We want the pressure at which Si3Ge (C2/m) has a maximum zone-centre phonon frequency without LO shift of 531.83 cm⁻¹, give or take 1.00 cm⁻¹. To find it we run r2SCAN calculations with VASP 6.6.1. Now, runs can be done at 0, 1, 2, 3 and 4 GPa, but not at any other setting.

Our opening run at 0 GPa yields 508.03 cm⁻¹.

An extreme setting was tried first, and its value is too low. The search therefore moves to the remaining side, starting with 2 GPa, which yields 519.97 cm⁻¹.

Following a straight line through the last two results lands us near 4.0 GPa. Running at the closest setting, 4 GPa, we get 531.19 cm⁻¹.

This lands close enough to 531.83 cm⁻¹, so we are done after three runs.